On the shear strain between [0001] and [1-100] required for a given band gap of LiScF4 (R-3m)

At what shear strain between [0001] and [1-100] does the band gap of LiScF4 (R-3m) reach 5.760 eV, to within 0.006 eV? This question is addressed here by calculations with PBE in VASP 6.6.1. The set of settings at which calculations were possible is limited to 0, +1.5, +3 and +4.5 %.

At 0 %, the initial run yields 5.886 eV. A value that is too high at an extreme setting leaves only one direction open. Accordingly, +1.5 % was examined next, and it gave 5.847 eV. A straight line through the last two results reaches the target at about +4.8 %. The nearest available setting is +4.5 %, which gives 5.757 eV. The result is therefore within the tolerance, and the search concludes.